The task is to find which of 11 crystals of two elements comes to a minimum direct gap of 5.9 eV, allowing 0.2 eV. The candidates are calculated with PW91 in GPAW 26.7.0, one at a time. Before these calculations, the crystal structures were relaxed with PBE, which is another method.

Before the search starts, the mean atomic mass of each candidate is known. The values are given below.

```
candidate    structure  mean atomic mass (u)
BN            wurtzite                  12.4
SiO2            P6_222                  20.0
AlN           wurtzite                  20.5
Ga2S3             R-3c                  47.1
ZrO2          I4_1/amd                  41.1
ZnO        zinc blende                  40.7
Si4Ge             C2/m                  37.0
Al2O3             R-3c                  20.4
SiGe       zinc blende                  50.4
CuP2            P2_1/c                  41.8
In2S3              R-3                  65.2
```

Among crystals of two elements, the minimum direct gap has mostly been found to decrease as the mean atomic mass becomes higher in earlier results, so this helped decide which candidate to try next.

Starting with In2S3, the minimum direct gap comes out as 0.4 eV. Since the result is below the target, a crystal with a lower mean atomic mass is chosen next. This is Si4Ge, whose mean atomic mass is 37.0 u, and it gives 0.9 eV. The result lies below the target, so BN is tried next, as its mean atomic mass is lower (12.4 u). It gives 8.3 eV. The last two results give a straight line. The target lies at a mean atomic mass of about 20.4 u. Of the candidates left, Al2O3 is closest (20.4 u). It gives 5.9 eV. This is within the tolerance of the target, so this crystal is the one that was looked for.